### Which pressure gives ScAl3 (Cu3Au type) the right volume per atom

At which pressure does ScAl3 (Cu3Au type) reach a volume per atom of 16.5 Å³, within 0.1 Å³? We answer that by running PET-MAD-S 1.6 calculations in UPET. The runs are limited to 0, 4, 8 and 12 GPa, with nothing in between.

We start at 0 GPa and get 17.2 Å³. The value so far is too high, and we know that pressure lowers the volume per atom. That points us to 4 GPa, which gives 16.5 Å³. That's within the tolerance of the target, so we can stop here.